## Searching crystals of space group P3m1 that contain nitrogen for a chosen elastic constant C13

We search 11 crystals of space group P3m1 that contain nitrogen for an elastic constant C13 of 52.17 GPa, within 6.00 GPa. Candidates are calculated one by one with MACE-MPA-0 in MACE.

The formation energy of every candidate is known from earlier calculations. The table lists them.

| candidate | formation energy (eV/atom) |
|---|---|
| HfTiVN3 | -1.535 |
| Ga3AsPN | -0.199 |
| HgSiBiN | 0.442 |
| HgSiAsN | 0.151 |
| ZrHfAlN3 | -1.470 |
| Hf2Nb3VN6 | -1.247 |
| HgSiSbN | 0.342 |
| TaW2CN2 | -0.342 |
| NbVN | -0.838 |
| Al2GaN3 | -1.150 |
| HgSiPN | 0.092 |

Earlier results on crystals of space group P3m1 that contain nitrogen show formation energy and elastic constant C13 moving in opposite directions in most cases. So a higher formation energy points to a lower elastic constant C13.

HgSiBiN is tried first. Its elastic constant C13 is 34.50 GPa. The result falls short of the target, so a lower formation energy is needed. HgSiAsN has 0.151 eV/atom and gives 51.71 GPa. So this crystal is the one. The search took two runs.